Calculations with r2SCAN, run in VASP, are used to locate the biaxial strain in the (001) plane at which the strain normal to the plane of LaPb3 (Cu3Au type) comes to −2.7 %, with a tolerance of 0.3 %. Calculations are available at -2, -1, +1 and +2 % and at no other settings.

The first run, at −2 %, gives 2.9 %. So far the result is too high. It is known that a crystal that is stretched in a plane usually gets thinner across it, and this points the search toward −1 %. The value there is 1.5 %.

Drawing a straight line through the two latest points, one expects the target at roughly +2.0 %. At +2 %, the nearest setting available, the calculation gives −2.6 %. That is close enough to the target of −2.7 %, so no further run is needed.